The goal is a crystal with a degree of spin polarisation near the Fermi level of 81.6 %. A deviation of up to 3.0 % is accepted. There are 11 crystals of space group F-43m to choose from. We calculate them one by one with PBEsol in GPAW 26.7.0. The crystal structures had been relaxed with PBE before these calculations.

Each candidate is listed below with its known mean atomic mass.

| candidate | mean atomic mass (u) |
|---|---|
| MnGaPtOs | 127.49 |
| SrCaZrFeO6 | 37.08 |
| BaSrFeBiSe6 | 96.36 |
| SrCaTiFeO6 | 32.74 |
| SrCaHfRuO6 | 50.33 |
| ZrNbFe4 | 67.92 |
| Mn2CoSn | 71.88 |
| GaFeNiPt | 94.84 |
| BaSrCrBiSe6 | 95.98 |
| HfNbFe4 | 82.46 |
| AlFeNiRu | 60.65 |

The choice follows a trend seen in earlier results for crystals of space group F-43m. Those with a higher mean atomic mass mostly have a lower degree of spin polarisation near the Fermi level. The first candidate is ZrNbFe4. Its degree of spin polarisation near the Fermi level comes out at 30.8 %. Since the result is too low, SrCaTiFeO6 comes next. Its mean atomic mass of 32.74 u is lower. The calculation gives 99.0 %. A linear estimate from the last two results points to a mean atomic mass near 41.72 u. The closest remaining candidate is SrCaZrFeO6 (37.08 u). Its result is 100.0 %. The result for SrCaZrFeO6 moved away from the target. This goes against the rule of thumb. So the mean atomic mass is not all that counts. The search goes on. Since the result is too high, AlFeNiRu comes next. Its mean atomic mass of 60.65 u is higher. The calculation gives 62.9 %. From the last two results, a linear estimate gives a mean atomic mass of about 48.77 u. Among the remaining crystals, SrCaHfRuO6 is nearest, at 50.33 u. The calculation gives 83.0 %. The crystal matches the target within the tolerance. The search ends.